Which crystal has an elastic constant C11 of 76.6 GPa, within 1.0 GPa? There are 10 crystals that contain cadmium to choose from. We calculate the elastic constant C11 for one at a time, with Stillinger-Weber in LAMMPS 22 Jul 2025. From earlier calculations, each candidate has a known mean nearest-neighbour distance. The table gives them.

| candidate | mean nearest-neighbour distance (Å) |
|---|---|
| Cd2HgTe2S (P3m1) | 2.661 |
| Cd2SeS (I-42d) | 2.556 |
| Cd2Hg2TeSe3 (P3m1) | 2.649 |
| HgCdSe2 (P6_3mc) | 2.623 |
| Cd6Hg2Te6SeS (R3m) | 2.679 |
| Zn3CdSe4 (P-4m2) | 2.482 |
| Cd2HgS3 (P3m1) | 2.528 |
| ZnCdTe2 (P3m1) | 2.680 |
| Zn4CdS5 (R3m) | 2.350 |
| Zn3Cd3Te5S (P3m1) | 2.632 |

What do earlier results tell us? For crystals that contain cadmium, the elastic constant C11 is mostly lower when the mean nearest-neighbour distance is larger. We pick candidates with this in mind. Start with Cd6Hg2Te6SeS. Its elastic constant C11 is 75.4 GPa. We are too low. A crystal with a smaller mean nearest-neighbour distance should help. Cd2HgTe2S has 2.661 Å and gives 76.8 GPa. The search ends here, since this crystal is the one we looked for.